Candidate search by mean nearest-neighbour distance across crystals that contain germanium

Using the chgnet package with CHGNet 0.3.0, 12 crystals that contain germanium are screened one at a time for a mean nearest-neighbour distance of 2.3667 Å, within 0.0300 Å.

Each candidate's mean atomic mass is available beforehand, as listed here.

```
candidate   structure  mean atomic mass (u)
ZrSiGe2O8          Pm                 32.71
HfGeO4          I-4m2                 52.52
Ge5Sn3          P-43m                 89.91
HfTiSiGe       P2_1/m                 81.77
Si3GeO8          P2/m                 23.74
Si5Ge3           P3m1                 44.79
Ni2Ge            Pnma                 63.34
SiGeSnO6           P2                 35.05
Si7Ge            Amm2                 33.65
ZnCu2GeSe4      I-42m                 72.62
Ni2SiGe        P2_1/m                 54.53
CuGeO3            R-3                 36.83
```

As earlier results for crystals that contain germanium show, a higher mean atomic mass usually means a larger mean nearest-neighbour distance. Candidates are chosen with this in mind.

First up is SiGeSnO6, at 1.7015 Å.

Next, HfTiSiGe, picked for its higher mean atomic mass of 81.77 u because the last value was too low. It returns 2.5814 Å.

On a linear estimate, the target corresponds to a mean atomic mass of about 70.37 u. Running ZnCu2GeSe4, the closest remaining candidate at 72.62 u, gives 2.4328 Å.

Linear estimate from the last two results: a mean atomic mass of about 68.55 u. The closest candidate left is Ni2Ge, at 63.34 u, which yields 2.3766 Å.

Since this crystal fits, the search stops after four runs.